Screening nitrogen-doped crystals that contain oxygen for a target gap between filled and empty levels

Which of 10 nitrogen-doped crystals that contain oxygen has a gap between filled and empty levels of 0.92 eV, within 0.04 eV? The gap between filled and empty levels is calculated for one candidate at a time with PBEsol in the unnamed plane-wave code. The table below lists the change in volume per atom of each candidate, taken from earlier calculations.

```
candidate    crystal structure                     defect  change in volume (%)
AlGaO3                      Cc  N-doped, cell of 40 atoms                   0.9
CaCO3                     R-3c  N-doped, cell of 40 atoms                   0.6
ScAl3O6                     R3  N-doped, cell of 40 atoms                   0.6
BaSrCa2Sb2O               I4mm  N-doped, cell of 35 atoms                   0.2
Ni3TeO6                     R3  N-doped, cell of 40 atoms                  −0.4
CdHClO                  P6_3mc  N-doped, cell of 32 atoms                   0.3
ZnSiO3                    Imm2  N-doped, cell of 50 atoms                   0.3
WMoO6                     P4cc  N-doped, cell of 32 atoms                   0.5
Sc2O3                     C2/m  N-doped, cell of 30 atoms                   0.6
NbVO5                       Cc  N-doped, cell of 28 atoms                   0.6
```

For nitrogen-doped crystals that contain oxygen, earlier results point to a trend: a larger change in volume per atom mostly comes with a larger gap between filled and empty levels. The choice of candidates follows it.

1. Starting with N-doped NbVO5, the calculation gives 0.38 eV.
2. For N-doped AlGaO3, chosen for its larger change in volume per atom of 0.9 % after a result that was too low, the calculation gives 0.92 eV.

With this crystal found, the search is complete after two runs.